# The ionisation energy of films that contain magnesium and a search for a chosen value

Here we search 9 films that contain magnesium for one whose ionisation energy comes to 6.098 eV within 0.030 eV. Calculations with PBE+D3(BJ) in SIESTA are run for one candidate at a time. The structures themselves come from an earlier relaxation with PBEsol, not from the method used for the properties. We begin with what earlier calculations tell us: the band gap of every candidate, shown in the table below.

\begin{tabular}{lrrr}
\hline
candidate & crystal structure & film & band gap (eV) \\
\hline
MgZnSeS(11-20) & R3m & 10.0 Å & 2.59 \\
MgZn2CdO4(010) & Cm & 6.6 Å & 1.60 \\
MgCdSe2(110) & I-42d & 6.4 Å & 2.29 \\
MgCd4Se5(100) & I-4m2 & 6.4 Å & 1.82 \\
MgZn3S4(100) & Pmn2\_1 & 7.7 Å & 3.24 \\
Mg3ZnSe4(11-20) & R-3m & 9.6 Å & 0.76 \\
Mg3TeSeS(100) & Imm2 & 8.5 Å & 2.34 \\
MgZnO2(11-20) & R3m & 9.7 Å & 2.04 \\
MgSn2O5(001) & Cmcm & 5.1 Å & 0.17 \\
\hline
\end{tabular}

A useful guide here comes from earlier results for films that contain magnesium. In these, a larger band gap is mostly found together with a higher ionisation energy, and we chose candidates accordingly. The first candidate is Mg3ZnSe4(11-20), and its ionisation energy comes out as 4.668 eV. That lies below the target, so we move to MgZn3S4(100), which has a larger band gap of 3.24 eV. The calculation gives 6.102 eV. This crystal fulfils the target of 6.098 eV. It is the one we were looking for, found after two runs.